Goal: find, among 9 crystals that contain mercury, a crystal whose formation energy is −1.803 eV/atom give or take 0.070 eV/atom. Method: LDA, code: SIESTA 5.4.2, one crystal per run.

The following table collects the mean nearest-neighbour distance of the candidates from earlier calculations.

| candidate | structure | mean nearest-neighbour distance (Å) |
|---|---|---|
| MgHgO2 | P3m1 | 2.01 |
| Zn5Hg3SeS7 | P3m1 | 2.36 |
| HgPbSe2 | P-6m2 | 2.72 |
| HgS | NiAs type | 2.73 |
| ZnCdHgTe3 | P3m1 | 2.68 |
| ZnCdHgSe3 | P3m1 | 2.51 |
| Zn2HgS3 | R3m | 2.35 |
| ZnCdHgS3 | P3m1 | 2.39 |
| Mg3HgO4 | Cm | 1.99 |

Among crystals that contain mercury, a larger mean nearest-neighbour distance mostly goes with a higher formation energy, according to earlier results. This tells us where to look first. First up is ZnCdHgSe3, with a result of −0.390 eV/atom. To bring the value down we choose a smaller mean nearest-neighbour distance: MgHgO2 has 2.01 Å and gives −1.848 eV/atom. This is within the tolerance, so the search ends with this crystal after two runs.